## Matching a target volume per atom in Zr4Co7Ge6 (Im-3m) through the strain along [001] under uniaxial stress

At what strain along [001] under uniaxial stress does Zr4Co7Ge6 (Im-3m) get a volume per atom of 14.146 Å³, within 0.006 Å³? Calculations with r2SCAN in the unnamed code answer that. Keep in mind that calculations could only be done for -0.5, 0, +0.5 and +1 %.

The first run, at -0.5 %, gives 14.064 Å³. Here the physics helps: stretching a crystal usually gives it more volume. With the current value too low, the search moves to +0.5 %, giving 14.126 Å³. Based on a straight line through the previous two runs, about +0.82 % should do it. Running at +1 %, the nearest option, gives 14.158 Å³. The search ends without a match. Results for +0.5 % and +1 % bracket 14.146 Å³, yet both miss the tolerance. Of the two, +1 % is closer (14.158 Å³). A linear estimate puts the target at about +0.81 %.

Here are all the runs described above, in the order I made them:

| strain (%) | volume per atom (Å³) |
|---|---|
| -0.5 | 14.064 |
| 0.5 | 14.126 |
| 1 | 14.158 |